**Finding the pressure that gives AlB3PN3 (Pmm2) a chosen minimum direct gap**

Which pressure gives AlB3PN3 (Pmm2) a minimum direct gap of 1.046 eV, within 0.020 eV? This is found by calculation, with PBEsol+D3 in PySCF. Geometries come from an earlier relaxation with PBE+D3(BJ). Calculations are limited to 0, 1.5, 3 and 4.5 GPa.

A first run is made at 1.5 GPa. It gives 1.346 eV. Too high. The direction is not yet known, so a second run is made at 0 GPa. It gives 1.488 eV. Drawing a straight line through the last two results puts the target near 4.7 GPa. At 4.5 GPa, the nearest available, the value is 1.052 eV. This lies close enough to the target of 1.046 eV, and the search stops after three runs.